Effective hole mass of crystals that contain boron: search for a target value

Among 10 crystals that contain boron, one with an effective hole mass of 0.661 mₑ (tolerance 0.010 mₑ) is sought. Each candidate is calculated in turn at the PBEsol level in VASP 6.6.1. Values of band gap for each candidate, from earlier calculations, are listed below.

```
candidate  structure  band gap (eV)
B4AsP3         I-42m            1.1
Ga2B2PN3        P3m1            0.8
AlGa4BN6          Cm            2.5
AlB2AsP2       I-4m2            0.4
B4P3N           Pmm2            0.5
ScInBN3           Cm            1.7
Ga4InBN6          Cm            1.4
LiBC        P6_3/mmc            0.8
AlB3P2N2          Cm            0.7
AlBN2         Pca2_1            4.3
```

Earlier results for crystals that contain boron show that those with a larger band gap mostly have a larger effective hole mass. This guides the choice of candidates. Starting with B4AsP3, the result is 0.275 mₑ. Below target. Next is AlGa4BN6, with a larger band gap (2.5 eV). Result: 0.566 mₑ. The result falls short of the target. The next candidate has a larger band gap: AlBN2 (4.3 eV), which gives 0.656 mₑ. The crystal therefore matches the target, and no further candidates are needed.